The aim here is to find, among 9 films that contain sulfur, one with an ionisation energy of 6.08 eV to within 0.07 eV. Each candidate is calculated in turn using PBEsol in PySCF. The structures used here come from a prior relaxation with PBE. The table below summarizes what earlier calculations give for the band gap of each candidate.

```
candidate           crystal structure    film  band gap (eV)
Zn2SeS(10-10)                  P6_3mc   3.4 Å          2.229
CdS(110)                  zinc blende   4.2 Å          2.122
SnPb2TeS2(11-20)                 P3m1   6.5 Å          0.480
Hg3TeSeS(11-20)                  P3m1   6.7 Å          0.761
Sn2Pb3Se3S2(11-20)               R-3m   8.6 Å          0.976
TiSnS4(110)                      Imma  10.2 Å          0.788
Cd2SeS(11-20)                    P3m1   6.4 Å          1.859
Pb3SeS2(11-20)                  P-3m1   8.6 Å          1.241
La2Se2S(11-20)                  P-6m2   7.0 Å          0.542
```

Looking at earlier results for films that contain sulfur, a larger band gap usually comes with a higher ionisation energy. The search makes use of this.

We begin with Sn2Pb3Se3S2(11-20), whose ionisation energy comes out as 4.65 eV.

Since the result is below the target, the next candidate should have a larger band gap. We pick CdS(110) (2.122 eV), which gives 6.11 eV.

It therefore matches the target of 6.08 eV, and the search is complete.